Out of 10 crystals that contain tellurium, we want one whose maximum zone-centre phonon frequency without LO shift comes to 198.74 cm⁻¹, with a tolerance of 20.00 cm⁻¹. The maximum zone-centre phonon frequency without LO shift is computed with SevenNet-0 in SevenNet 0.13.0, one candidate after another. We start from the mean nearest-neighbour distance of each candidate, which earlier calculations provide. The table shows the values.

| candidate | mean nearest-neighbour distance (Å) |
|---|---|
| Sn3Te2S (P-3m1) | 3.074 |
| Li2Ga2TeO3 (C2) | 1.978 |
| Zn4Te2SeS (Pm) | 2.484 |
| MoTeO6 (P4/mbm) | 1.923 |
| SnPb3Te3Se (P4/mmm) | 3.165 |
| V4GaTe8 (F-43m) | 2.682 |
| Au2HgSiTe3S (Cm) | 2.474 |
| ZnSn3Te4 (Pm-3m) | 3.124 |
| CdHg3Te2S2 (Cmm2) | 2.681 |
| BaSrZr2Te6 (P-6m2) | 3.097 |

Among crystals that contain tellurium, a larger mean nearest-neighbour distance mostly goes with a lower maximum zone-centre phonon frequency without LO shift, according to earlier results. That helps us decide which candidate to try.

The first candidate is MoTeO6, and its maximum zone-centre phonon frequency without LO shift comes out as 864.46 cm⁻¹. Too high. We pick ZnSn3Te4, whose mean nearest-neighbour distance is larger at 3.124 Å, and obtain 77.26 cm⁻¹. From a straight line through the last two results, the target should sit at a mean nearest-neighbour distance of about 2.939 Å. Sn3Te2S, with 3.074 Å, is the nearest remaining candidate and gives 185.42 cm⁻¹. With this result, the crystal we were after has been found.